Which strain along [001] under uniaxial stress gives MgGeN2 (Pna2_1) the wanted uniaxial stress

Goal: find the strain along [001] under uniaxial stress at which the uniaxial stress of MgGeN2 (Pna2_1) reaches -3.379 GPa, within 0.300 GPa. Calculations with SevenNet-l3i5 in SevenNet 0.13.0 are used to answer this. Only -1.5, -0.75, +0.75 and +1.5 % are available as settings for the runs.

Run 1, at +0.75 %, comes out at 1.741 GPa. Current result is too high, and more stretching needs more tensile stress. That points to -0.75 %, which comes out at -1.726 GPa. Drawing a straight line through the two latest results puts the target at about -1.47 %, so -1.5 % is used as the nearest available setting. Result: -3.408 GPa. This meets the tolerance. Search finished.